I sought the strain along [0001] under uniaxial stress at which the transverse strain of CdTe (P6_422) comes to 0.87 % with a tolerance of 0.08 %, running PBEsol calculations in VASP 6.6.1 at several settings. The available data are limited to the settings -2, -1, +1 and +2 %.

The run at +2 %, with which I began, gives −0.78 %.
It is known that a crystal that is stretched in one direction usually shrinks across it. With the current value too low, this points me towards +1 %, where the result is −0.39 %.
On a linear estimate from the last two runs, the target lies at about −2.2 %. The next run was therefore at −2 %, which is as close as the settings allow, and it gives 0.88 %.
With this result inside the tolerance, no further runs are needed. The search took three runs.